To find a crystal with a gap between filled and empty levels of 1.2 eV (tolerance 0.1 eV) among 13 point defects in crystals that contain silver, we calculated candidates individually with HSE06 in the unnamed code.

For each candidate, the table below lists the distance to the site's neighbours from earlier calculations.

\begin{tabular}{lrrr}
\hline
candidate & crystal structure & defect & mean distance to neighbours (Å) \\
\hline
Ag2HgSnSe2S2 & C2 & 25\% Au & 2.770 \\
Ag2GeTeS2 & Imm2 & 10\% Cd & 2.641 \\
GaAgO2 & R-3m & 7.69\% Hg & 2.205 \\
In5AgSe4S4 & P-42m & Al-doped, cell of 28 atoms & 2.357 \\
GaAgSe2 & I-42d & P-doped, cell of 32 atoms & 2.396 \\
InAgO2 & R-3m & Ga-doped, cell of 28 atoms & 2.027 \\
Ag3AsS4 & Pmn2\_1 & Br-doped, cell of 32 atoms & 2.799 \\
ScV2AgO7 & C2 & Mo-doped, cell of 33 atoms & 1.816 \\
Ag2HgSiTe2Se2 & C2 & Zn-doped, cell of 32 atoms & 2.656 \\
AlAg2BS4 & I-4 & Ga-doped, cell of 40 atoms & 2.263 \\
InAgSe2O8 & C2/m & S-doped, cell of 48 atoms & 2.106 \\
CuAgHgGeTe4 & I-4 & Sb-doped, cell of 32 atoms & 2.843 \\
AlAgO2 & P6\_3/mmc & 5.56\% As & 2.087 \\
\hline
\end{tabular}

For point defects in crystals that contain silver, earlier results indicate that the gap between filled and empty levels is mostly smaller where the distance to the site's neighbours is larger. This served as a guide in the search. We began with AlAgO2 with 5.56% As, whose gap between filled and empty levels comes out as 1.8 eV. Being too high, the value calls for a larger distance to the site's neighbours. For Ga-doped AlAg2BS4, with 2.263 Å, the result is 3.1 eV. This step, to Ga-doped AlAg2BS4, went against the rule of thumb, indicating that the distance to the site's neighbours alone does not decide. The search was continued. Next, Sb-doped CuAgHgGeTe4 was chosen for its larger distance to the site's neighbours of 2.843 Å, since the previous value was too high. It yields 0.0 eV. From the last two results, a straight line meets the target at a distance to the site's neighbours of roughly 2.618 Å. Among those left, Ag2GeTeS2 with 10% Cd is nearest with 2.641 Å, and its result is 0.0 eV. Next, Al-doped In5AgSe4S4 was chosen for its smaller distance to the site's neighbours of 2.357 Å, since the previous value was too low. It yields 1.2 eV. Since its value matches the target of 1.2 eV within the tolerance, this crystal is the one that was looked for.